A search of crystals of space group Fd-3m that contain oxygen for a prescribed density

The question considered here is which of 13 crystals of space group Fd-3m that contain oxygen has a density of 9.6 g/cm³, within 0.1 g/cm³. The density is calculated for one candidate at a time with PBEsol in VASP. The following table gives the mean atomic mass of every candidate, which is available beforehand:

```
candidate  mean atomic mass (u)
In2Ge2O7                  44.26
La2Zr2O7                  52.02
Mn2Re2O7                  54.03
KTaO3                     53.61
SiO2                      20.03
Lu2Ti2O7                  50.70
Ti2Sb2O7                  41.02
RbW2O6                    61.02
Ge2Bi2O7                  61.38
Ta2Pb2O7                  80.75
VAgO3                     41.36
La2Sn2O7                  57.02
V3O4                      30.97
```

Within crystals of space group Fd-3m that contain oxygen, earlier calculations show that a higher density mostly accompanies a higher mean atomic mass. Candidates are chosen with this in mind. The first candidate is V3O4, for which the density comes out as 5.1 g/cm³. This is too low, so a crystal with a higher mean atomic mass is taken next: Ge2Bi2O7, whose mean atomic mass is 61.38 u. It gives 8.5 g/cm³. Being too low, this result points to a crystal with a higher mean atomic mass. The choice falls on Ta2Pb2O7 (80.75 u), which yields 9.6 g/cm³. This crystal is the one sought, and the search concludes after three runs.